### Which share of In replaced by Ga gives InTe (I4/mcm) the wanted lattice parameter c

Finding the share of In replaced by Ga at which the lattice parameter c of InTe (I4/mcm) is 6.829 Å, within 0.005 Å, took several PBEsol calculations in the unnamed code, which I describe below. The settings open to us are 0, 25, 50, 75 and 100 %, and no other values can be run.

At 100 %, the first calculation came out at 6.603 Å.

Because the run at the end of the range already gave too low a value, the remaining candidates all lay on one side of it. Of those, 50 % was next, and it gave 6.843 Å.

With the target somewhere between the results at 50 % and 100 %, I chose 75 %, between the two, and obtained 6.831 Å.

Since this lies within the tolerance, the search was complete after three runs.

Interpolating between the runs, exactly 6.829 Å would be reached at about 75.2 %.

Below is the full list of those runs, kept in the order in which they were made.

```
share replaced (%)  c (Å)
100                 6.603
50                  6.843
75                  6.831
```